We look for the pressure at which Si3GeO8 (Pmmm) has a density of 4.86 g/cm³, within 0.01 g/cm³. The runs use PBEsol in VASP 6.6.1. The calculations are restricted to the settings 0, 5, 10 and 15 GPa.

The first run, at 0 GPa, gives 4.78 g/cm³. The value so far is too low. Since pressure raises the density, the next run uses 10 GPa. It gives 4.94 g/cm³. Fitting a straight line to the last two runs gives roughly 5.0 GPa. The closest setting is 5 GPa, where the value is 4.86 g/cm³. This meets the target 4.86 g/cm³ within the tolerance. The search ends, having taken three runs.